SiO2 (rutile): adjusting the biaxial strain in the (001) plane to match a given minimum direct gap

The task: find the biaxial strain in the (001) plane at which SiO2 (rutile) has a minimum direct gap of 5.1 eV, give or take 0.1 eV. Each trial is an LDA (VWN) calculation run in FLEUR. The atomic positions and cell shapes were taken from a relaxation with PBE. The available settings are limited to -3, -1.5, 0, +1.5 and +3 %.

We start at -1.5 %. The result is 5.3 eV.

We are above the target and need a second point to find the direction. At 0 %, the result is 5.0 eV. This meets the target of 5.1 eV within the tolerance, which took two runs in all.